The biaxial strain in the (100) plane at which the density of HfTiO4 (I-4m2) reaches 6.333 g/cm³, within 0.010 g/cm³, was sought by calculations at the PBE level with Quantum ESPRESSO. Runs are available at -3, -2, -1 and 0 % only.

At 0 %, a value of 6.179 g/cm³ was obtained in the first run. So far the result is too low. It is known that stretching a crystal usually lowers its density. Accordingly, −2 % is chosen as the next setting, and 6.335 g/cm³ is obtained. The tolerance is met, and the search is concluded with two runs in total.